## Finding a target minimum direct gap among crystals that contain germanium

The goal is a crystal with a minimum direct gap of 0.50 eV. A deviation of up to 0.03 eV is accepted. There are 9 crystals that contain germanium to choose from. We calculate them one by one with G0W0@r2SCAN in VASP. The crystal structures had been relaxed with r2SCAN+rVV10 before these calculations.

The table below gives the known mean atomic mass of each candidate.

| candidate | structure | mean atomic mass (u) |
|---|---|---|
| Sc2Ge2O5 | P-3m1 | 35.02 |
| Ge2Bi2Se5 | P-3m1 | 106.45 |
| Ge4Te3Se | Pmc2_1 | 94.04 |
| In2Ge2O5 | P-3m1 | 50.54 |
| GeBi2Se4 | R3m | 115.21 |
| Ge2TeSe | Pmc2_1 | 87.96 |
| Ge2TeSe | Pmn2_1 | 87.96 |
| GeBiSbTe4 | Pm | 130.54 |
| GeSe | Pnma | 75.80 |

The choice follows a trend seen in earlier results for crystals that contain germanium. Those with a higher mean atomic mass mostly have a smaller minimum direct gap.

First comes In2Ge2O5. Its result is 0.86 eV.

This lies above the target. We therefore try GeSe, whose mean atomic mass is higher, at 75.80 u. Its result is 1.35 eV.

For GeSe, the value moved away from the target, contrary to the rule of thumb. The mean atomic mass alone does not decide the result. We continue. Since the result is too high, GeBiSbTe4 comes next. Its mean atomic mass of 130.54 u is higher. The calculation gives 0.48 eV.

This crystal meets the target of 0.50 eV. No more candidates need testing.